Among 12 films that contain mercury, a crystal with an ionisation energy of 5.32 eV (tolerance 0.04 eV) was sought. Each candidate was calculated in turn with PBEsol in VASP.

The band gap of each candidate was already known from earlier calculations and is listed below.

| candidate | crystal structure | film | band gap (eV) |
|---|---|---|---|
| Cd4HgTe4Se(100) | Imm2 | 6.8 Å | 1.3 |
| ZnCdHgTe3(010) | Imm2 | 6.7 Å | 1.2 |
| Mg3HgSe2S2(11-20) | P3m1 | 6.2 Å | 2.1 |
| Hg2TeSe(11-20) | P3m1 | 6.7 Å | 1.0 |
| Hg5Si2Ge3S5(11-20) | – | 9 Å, Si at the surface | 0.5 |
| Cd4HgSe4S(11-20) | R3m | 8.6 Å | 1.2 |
| ZnHg4Se5(11-20) | R3m | 8.5 Å | 0.7 |
| K2HgO2(100) | I4/mmm | 5.8 Å | 0.6 |
| AlGaHgO4(11-20) | R3m | 4.7 Å | 1.8 |
| Be3HgSe2S2(11-20) | R3m | 5.5 Å | 1.5 |
| ScGaHgO4(11-20) | R3m | 8.3 Å | 1.5 |
| Hg5TeSe2S2(100) | Imm2 | 8.7 Å | 0.4 |

For films that contain mercury, earlier results indicated that the ionisation energy was mostly higher where the band gap was larger. The search made use of this.

The search started with Be3HgSe2S2(11-20), which gave 5.74 eV. With the result too high, the search moved to a smaller band gap: Cd4HgSe4S(11-20) (1.2 eV), which gave 5.65 eV. Since the value exceeded the target, Hg2TeSe(11-20) was chosen for its smaller band gap of 1.0 eV. The result was 5.32 eV. This crystal fulfilled the target, 5.32 eV, and the search ended after three runs.